Sought: which of 14 films that contain antimony has a maximum atomic spin moment of 3.8 μB, within 0.1 μB. The maximum atomic spin moment is calculated with PBEsol in Quantum ESPRESSO, one candidate at a time. Known density of states near the Fermi level of the candidates, from previous calculations:

```
candidate,crystal structure,film,DOS within 0.2 eV of the Fermi level (states/eV per atom)
CrPtSb2(10-10),P-3m1,7.1 Å,0.48
MnSiSb2(11-20),P3m1,6.0 Å,0.42
MnSb(11-20),NiAs type,4.0 Å,0.66
CrSb(10-10),NiAs type,10.3 Å,0.51
CrPdSiSb(10-10),–,"7 Å, Si at the surface",0.61
BaMn2SbP(101),–,"7 Å, Sb at the surface",0.80
FeSb(10-10),NiAs type,6.8 Å,1.56
MnCoSb4(110),P2/m,11.4 Å,0.58
Ca3Co6Sb2As4(101),–,"11 Å, Sb at the surface",0.81
Cr2SbTe(11-20),P-6m2,6.0 Å,0.57
CrPdSbP(10-10),–,"7 Å, P at the surface",0.58
TiCrSb2(11-20),P-3m1,8.1 Å,0.65
VGaSb(0001),P3_112,4.6 Å,0.57
InFe2Sb(100),P2_1,10.0 Å,0.75
```

Earlier results for films that contain antimony show that those with a higher density of states near the Fermi level mostly have a smaller maximum atomic spin moment. This was used to guide the choice.

The search starts with MnSb(11-20), for which a maximum atomic spin moment of 3.0 μB is obtained.

Too low. Next comes CrPtSb2(10-10), whose density of states near the Fermi level is lower (0.48 states/eV per atom). Result: 3.1 μB.

The value lies below the target. A lower density of states near the Fermi level is therefore sought, and MnSiSb2(11-20), at 0.42 states/eV per atom, gives 3.8 μB.

This crystal is the one sought, and the search ends.